I looked for the pressure at which Al4SbPS3 (P-6m2) has a density of 3.26 g/cm³, allowing 0.02 g/cm³ either way, and used PET-OMat-S+D3(BJ) in UPET for every run. The settings are limited to 0, 2, 4 and 8 GPa, so any run has to use one of them.

My first run was at 0 GPa. It gave 3.23 g/cm³. The current value is too low. Pressure raises the density, so I chose 4 GPa as the next setting. It gave 3.40 g/cm³. The target is enclosed by the results at 0 GPa and 4 GPa, so the next run was at 2 GPa. That gave 3.32 g/cm³. No setting met the tolerance. The target of 3.26 g/cm³ lies between the results for 0 GPa and 2 GPa, which are neighbouring settings, but neither result is close enough. The closer of the two is 0 GPa, at 3.23 g/cm³. A straight line between the two results reaches the target at about 0.7 GPa.